## Ionisation energy screening of films that contain tellurium

The task is to find which of 13 films that contain tellurium has an ionisation energy of 6.06 eV, within 0.06 eV. We calculate the ionisation energy one candidate at a time with HSE06@PBE in GPAW 26.7.0. The structures are relaxed with PBEsol first and then used as they are. For each candidate, the band gap is known from earlier calculations and appears in the following table.

```
candidate        crystal structure    film  band gap (eV)
Zn5Te2Se3(100)                Imm2   4.1 Å          3.320
In2TeS(110)                 Pmn2_1   7.8 Å          1.280
GaInTe5(100)                   I-4  11.9 Å          1.667
IrSbTe(100)                 Pca2_1  12.8 Å          0.618
Ge2TeS(11-20)                  R3m   4.0 Å          1.454
MgZn2Te2Se(010)               Imm2   8.6 Å          2.343
Ge5Te3S2(010)                   Cm   6.0 Å          0.897
Ge3Te2S(010)                    Cm   4.0 Å          1.160
NaSbTeSe(11-20)                R3m  10.6 Å          1.238
MgZnTe2(11-20)                P3m1   4.4 Å          3.607
Y2TeO6(10-11)                  R-3   4.9 Å          4.682
MgZnHgTe3(100)                Imm2   6.7 Å          2.026
Pb6TeSe2S3(100)               C2/m  19.2 Å          0.613
```

Earlier results for films that contain tellurium show that a larger band gap mostly goes with a higher ionisation energy. This guides the choice of the next candidate.

First, Ge2TeS(11-20) yields 5.18 eV.

The value undershoots, so we select MgZn2Te2Se(010), whose band gap of 2.343 eV is larger. This gives 5.88 eV.

Below target. Next comes Zn5Te2Se3(100), with a larger band gap (3.320 eV), and the result is 6.22 eV.

After three runs, the search stops with no hit. The rule that guides it points to a band gap from 2.343 eV to 3.320 eV, and the remaining candidates all lie outside that window. Zn5Te2Se3(100) comes closest, with 6.22 eV.